We want a lattice parameter b of 3.22 Å for Si3Ge3N8 (Pm), within 0.02 Å. The setting to change is the share of Si replaced by Sn. All runs are PBE calculations in VASP 6.6.1. The available settings are 0, 33.3, 66.7 and 100 %. Runs at any other setting are not possible.

The first setting is 66.7 %. It gives 3.18 Å. Too low. With only one point, the direction is unclear. A run at 100 % gives 3.28 Å. No setting meets the target. The target of 3.22 Å lies between the results for 66.7 % and 100 %, which are neighbours. Neither result is within the tolerance. The closest is 66.7 %, with 3.18 Å. A straight line between the two results reaches 3.22 Å at about 80 %.